## Matching a wanted volume per atom within crystals that contain oxygen

Candidates: 13 crystals that contain oxygen. Target volume per atom: 14.62 Å³, within 0.20 Å³. Method: revPBE in GPAW 26.7.0, one candidate at a time. Below, each candidate appears with its known mean atomic mass.

| candidate | structure | mean atomic mass (u) |
|---|---|---|
| SrSnO3 | cubic perovskite | 50.9 |
| CaSnO3 | cubic perovskite | 41.4 |
| LaPb2PO6 | Fm-3m | 68.0 |
| SnO2 | fluorite | 50.2 |
| ZrO2 | rutile | 41.1 |
| CeO2 | fluorite | 57.4 |
| HfO2 | I4_1/amd | 70.2 |
| SiGeO4 | Cmmm | 27.5 |
| ScAl2GaO6 | R3 | 26.5 |
| LaAl2BiO6 | R32 | 49.8 |
| SiSn3O8 | Cmmm | 42.7 |
| SiO2 | rutile | 20.0 |
| TiSnO4 | Cmmm | 38.4 |

For crystals that contain oxygen, mean atomic mass and volume per atom tend to rise together. Earlier results show a higher mean atomic mass mostly paired with a larger volume per atom. This steers the choice.

SiSn3O8 is calculated first. It gives 11.48 Å³.

This undershoots. The search turns to LaPb2PO6, whose mean atomic mass is higher at 68.0 u. The result is 13.97 Å³.

The value lies below the target. A candidate with a higher mean atomic mass is needed. HfO2, at 70.2 u, gives 14.59 Å³.

This is the crystal sought. The search ends after three runs.